The task: find the biaxial strain in the (001) plane that gives VCoSi (Pnma) a density of 6.310 g/cm³, within 0.020 g/cm³. We use PBEsol in the unnamed code. Only the settings -3, -1.5, 0, +1.5 and +3 % are available for a run, and the search stays within them.

A first run at 0 % returns 6.545 g/cm³. So far the value is too high. We know that stretching a crystal usually lowers its density. This points to +3 % as the next setting, and it yields 6.304 g/cm³. That is close enough to the target of 6.310 g/cm³, and the search ends here.